Calculations with PBEsol in GPAW with local orbitals are used to find the thickness of a film with (101) faces that brings the minimum direct gap of ZnGa2S4 (I-42m) to 1.84 eV, within 0.02 eV. The structures entering these calculations are those obtained earlier by relaxation with r2SCAN. Calculations can be done at 4.7, 9.3, 14 and 18.6 Å and at no other setting.

The first run, at 14 Å, gives 1.91 eV.

Too high as it stands, the result leaves the direction open, so a second run is made at 18.6 Å, giving 1.83 eV.

This agrees with 1.84 eV to within the tolerance, and the search is complete.